**Finding the pressure at which SiC (P3m1) reaches a target lattice parameter c**

The question addressed here is which pressure brings the lattice parameter c of SiC (P3m1) to 9.7797 Å, to within 0.0060 Å, and it is answered by a series of rev-vdW-DF2 calculations with VASP. Runs are available at 0, 0.5, 1 and 2 GPa and at no other setting.

We begin at 2 GPa, where the calculation yields 9.6906 Å.

As the current result is too low and pressure usually shortens the lattice parameters, the search continues on the side this indicates, with 1 GPa. That run gives 9.7517 Å.

Drawing a straight line through the two most recent results, we estimate that the target is reached near 0.54 GPa. We therefore run at 0.5 GPa, the closest available setting, and obtain 9.7811 Å.

The result therefore agrees with the target of 9.7797 Å within the tolerance, and no further runs are needed.